# Crystals that contain cadmium: selection by formation energy

Which of 13 crystals that contain cadmium has a formation energy of -0.38 eV/atom, within 0.06 eV/atom? The formation energy is calculated for one candidate at a time with PBE in VASP.

Values of the mean nearest-neighbour distance from earlier calculations are given for each candidate in the table below.

```
candidate,mean nearest-neighbour distance (Å)
Zn2CdSe3 (P3m1),2.513
CdSn4Te4S (R3m),3.077
CaZnCd2O4 (P-42m),2.104
MgZnCd2Te4 (Ama2),2.761
Zn2Cd3HgSe6 (Cm),2.570
Mg2ZnCdO4 (Cm),2.017
Cd4HgS5 (R3m),2.572
CdTe (NiAs type),3.078
CdTe (P3_221),2.893
MgCdSeS (Pmm2),2.534
La2CdS4 (spinel),2.714
Zn2CdNi (P4/mmm),2.613
MgCdCo2O4 (P3m1),2.007
```

Among crystals that contain cadmium, a larger mean nearest-neighbour distance has mostly gone with a higher formation energy in earlier results, and the choice is guided by this. Starting with CdTe (NiAs type), one obtains -0.26 eV/atom. The result exceeds the target. The next candidate is therefore CdSn4Te4S, whose mean nearest-neighbour distance is smaller at 3.077 Å, and it yields -0.29 eV/atom. The value lies above the target, so CdTe (P3_221), whose mean nearest-neighbour distance of 2.893 Å is smaller, is calculated next, giving -0.35 eV/atom. CdTe (P3_221) meets the target with -0.35 eV/atom, after three runs.